Objective: identify which of 12 crystals of the Cu3Au type has a linear thermal expansion coefficient at 300 K of 14.98 ×10⁻⁶/K, within 0.50 ×10⁻⁶/K. The linear thermal expansion coefficient at 300 K is calculated for one candidate at a time with PBEsol in VASP 6.6.1. For each candidate, the shear modulus from earlier calculations is as follows.

\begin{tabular}{lr}
\hline
candidate & shear modulus (GPa) \\
\hline
VZn3 & 75 \\
Sc3In & 36 \\
LaY3 & 20 \\
YIn3 & 30 \\
InPd3 & 49 \\
ScRh3 & 94 \\
InAu3 & 18 \\
ScPd3 & 71 \\
ZrAl3 & 71 \\
NbZn3 & 81 \\
SrCa3 & 7 \\
Pd3Rh & 78 \\
\hline
\end{tabular}

Among crystals of the Cu3Au type, a higher shear modulus has mostly gone with a smaller linear thermal expansion coefficient at 300 K in earlier results. The next candidate is chosen on this basis.

1. For ScPd3, the first crystal calculated, the linear thermal expansion coefficient at 300 K comes out as 11.15 ×10⁻⁶/K.
2. The value is too low. InPd3, with its lower shear modulus of 49 GPa, is calculated next and yields 12.03 ×10⁻⁶/K.
3. To raise the result, YIn3 is chosen, whose shear modulus is lower (30 GPa). Its value is 17.44 ×10⁻⁶/K.
4. Linear estimate: target at shear modulus ≈ 39 GPa. Nearest remaining candidate: Sc3In, shear modulus 36 GPa. Result: 12.10 ×10⁻⁶/K.

Outcome: no match. Expected range of shear modulus, derived from the results so far and the search rule: 30 GPa to 36 GPa. Untried candidates within this range: none. Closest computed value: 17.44 ×10⁻⁶/K, for YIn3. Runs performed: four runs.